To determine the biaxial strain in its plane that gives As2Se3 (single layer) an ionisation energy of 5.25 eV (within 0.01 eV), I performed calculations with HSE06@PBE in GPAW 26.7.0. I did not relax the structures with the method used for the properties but beforehand, with r2SCAN. The available data are limited to the settings -1.2, 0, +1.2 and +2.4 %.

The first run, at 0 %, gives 5.36 eV. The value is above the target, and a single run does not show which way to go. A second calculation at −1.2 % gives 5.25 eV. This lies within the tolerance of the target, so I end the search here, after two runs.